We searched 9 films with (111) faces for one with an electron affinity of 4.280 eV (within 0.200 eV). Candidates were calculated one after another with PBEsol in VASP. The band gap of each candidate was already known from earlier calculations and is listed below.

```
candidate      crystal structure                               film  band gap (eV)
Ca3Br2F4(111)                  –             9 Å, Br at the surface           4.33
Sn(111)                  diamond                    7.5 Å, H-capped           0.28
Ge(111)                  diamond                    9.9 Å, H-capped           0.43
Ge4Cl(111)                     –  13 Å, H-capped, Cl at the surface           0.19
Cs2SnI6(111)               Fm-3m                             13.3 Å           0.25
SnF2(111)               fluorite                             10.0 Å           2.99
Mg2Ge(111)          antifluorite                              7.4 Å           0.66
Rb2Se(111)          antifluorite                              9.2 Å           1.79
Na2O(111)           antifluorite                              9.6 Å           1.61
```

Among films with (111) faces, a larger band gap had mostly gone with a smaller electron affinity in earlier results, and we chose candidates accordingly.

A first calculation for Cs2SnI6(111) gave 5.364 eV. Too high. The next candidate, Na2O(111), had a larger band gap of 1.61 eV and came out at 1.486 eV. From a linear estimate through the last two results, the target lay near a band gap of 0.63 eV. Of the candidates left, Mg2Ge(111) came closest with 0.66 eV. It gave 2.755 eV. Too low. The next candidate, Sn(111), had a smaller band gap of 0.28 eV and came out at 4.383 eV. That matched the target of 4.280 eV, and no further crystals were checked.